### Selecting from crystals that contain aluminium by formation energy

Among 10 crystals that contain aluminium, we look for one whose formation energy is −0.5860 eV/atom, allowing 0.1000 eV/atom. Each candidate's formation energy is calculated in turn using r2SCAN+D3(BJ)-ATM in the unnamed plane-wave code. Earlier calculations provide the mean nearest-neighbour distance for each of the candidates, which we collect in the table below.

| candidate | structure | mean nearest-neighbour distance (Å) |
|---|---|---|
| Al4GaSbAs4 | R3m | 2.4647 |
| Al2GaIn2N5 | R3m | 1.9421 |
| TaAlO4 | C2/m | 1.8600 |
| AlGaIn2Sb3As | Cm | 2.5971 |
| Sr2NbAlO6 | Fm-3m | 2.0821 |
| Zn3Al3SbAs2Se3 | Cm | 2.4453 |
| AlCuO2 | P3m1 | 1.8135 |
| Al3CuP2Se2 | P-4m2 | 2.3748 |
| AlGaIn2AsP3 | Cm | 2.4221 |
| Ba2AlSbO6 | P4/mmm | 2.1238 |

Within crystals that contain aluminium, those with a larger mean nearest-neighbour distance have in earlier results mostly shown a higher formation energy, so the mean nearest-neighbour distance serves as a guide when choosing among the candidates.

Beginning with AlCuO2, we find a formation energy of −1.8095 eV/atom.

As this falls short, the next choice is Sr2NbAlO6, whose mean nearest-neighbour distance of 2.0821 Å is larger, and its result is −3.3395 eV/atom.

Contrary to the rule of thumb, Sr2NbAlO6 takes us further from the target. The mean nearest-neighbour distance evidently does not decide everything, and we go on from here. Since the result is below the target, we turn to a crystal with a larger mean nearest-neighbour distance, namely AlGaIn2Sb3As (2.5971 Å). It gives −0.2601 eV/atom.

Drawing a straight line through the last two results, we expect the target near a mean nearest-neighbour distance of 2.5426 Å. The closest remaining candidate is Al4GaSbAs4 (2.4647 Å), which yields −0.4981 eV/atom.

The search is thus finished after four runs, since this crystal is the one we set out to find.